# Finding the biaxial strain in the (010) plane that gives CsYCdSe3 (Cmcm) a chosen strain normal to the plane

At which biaxial strain in the (010) plane does the strain normal to the plane of CsYCdSe3 (Cmcm) reach 0.6 %, within 0.1 %? Calculations with AM05 in SIESTA answer this. Runs can be made at -2, -1, +1 and +2 % only.

A first calculation at +1 % yields -0.6 %. The result so far was too low. Since a crystal that is stretched in a plane usually gets thinner across it, the next run used -2 %. It gave 1.2 %. A linear estimate from the last two runs puts the target near -1.0 %. The closest setting is -1 %, which gives 0.6 %. The value is within the tolerance of the target, so the search stopped.